I am searching for the thickness of a film with (11-20) faces that brings the surface energy of ZrSiC2 (R3m) to 1.124 J/m², within 0.020 J/m². Each run is a PET-OMat-S calculation in UPET. The settings open to me are 4.9, 6.6, 8.2 and 9.9 Å, and nothing else.

Starting at 4.9 Å, I get 1.376 J/m². My starting point was already at the end of the range, and the result there was too high. That leaves only one direction to go, so the next run was 6.6 Å, which gave 1.183 J/m². Still short of the target after a step the right way. I tried 8.2 Å, further on: 1.111 J/m². That matches 1.124 J/m² within tolerance. Done.